Finding the biaxial strain in the (001) plane that gives TiAl6W (P4/mmm) a target density

Which biaxial strain in the (001) plane gives TiAl6W (P4/mmm) a density of 5.28 g/cm³, to within 0.01 g/cm³? Runs with PW91 in GPAW settle the question. You can run the calculation only at -2.4, -1.6, -0.8 and 0 %.

At -1.6 %, the first calculation yields 5.42 g/cm³.

The current value is too high. From physics we know that stretching a crystal usually lowers its density, so 0 % is the sensible next choice. It yields 5.28 g/cm³.

The value is within the tolerance, and the search ends after two runs.